### Finding the biaxial strain in the (0001) plane at which MoS2 (P6_3/mmc) has a given mean nearest-neighbour distance

Find the biaxial strain in the (0001) plane for which the mean nearest-neighbour distance of MoS2 (P6_3/mmc) equals 2.420 Å, within 0.002 Å. The calculations use rev-vdW-DF2 and run in VASP. Only the following settings can be computed: -1.5, 0, +1.5 and +3 %.

First, a run at 0 %. This gives 2.409 Å. The value so far is too low. We know that stretching a crystal usually moves its atoms apart. So the next setting is +3 %, on the side this points to. It gives 2.432 Å.

A straight line through the last two runs reaches the target at about +1.4 %. The nearest setting available is +1.5 %. It gives 2.420 Å. This value is close enough to the target of 2.420 Å. The search stops here.